The search looks among 11 crystals that contain cobalt for one with a maximum zone-centre phonon frequency without LO shift of 680 cm⁻¹, within 7 cm⁻¹. Each candidate is calculated in turn with SevenNet-l3i5 in SevenNet. For each candidate, the mean nearest-neighbour distance was calculated earlier. These values appear below.

\begin{tabular}{lrr}
\hline
candidate & structure & mean nearest-neighbour distance (Å) \\
\hline
MnCoCu3Pd3 & Pmm2 & 2.60 \\
Ga2Co3Sn2 & Cm & 2.49 \\
CoPtB2 & Amm2 & 1.99 \\
CoPdSi2 & Pmc2\_1 & 2.33 \\
Zr4CoPt3Si4 & Pm & 2.55 \\
CoNi6Pd & P4/mmm & 2.49 \\
Al7Co4Pt & Pmmm & 2.42 \\
CoPtSi2 & Pmn2\_1 & 2.33 \\
TaNb3Co8 & R3m & 2.50 \\
Co2Ni2GeSn & P3m1 & 2.43 \\
CoNiMo2 & Pmmm & 2.58 \\
\hline
\end{tabular}

Among crystals that contain cobalt, a larger mean nearest-neighbour distance mostly goes with a lower maximum zone-centre phonon frequency without LO shift, according to earlier results. The search made use of this.

Co2Ni2GeSn is calculated first. Its maximum zone-centre phonon frequency without LO shift comes out as 248 cm⁻¹. This is too low. A crystal with a smaller mean nearest-neighbour distance is next. This is CoPtB2, with a mean nearest-neighbour distance of 1.99 Å. It gives 683 cm⁻¹. This is the crystal that was looked for. No further crystals were checked.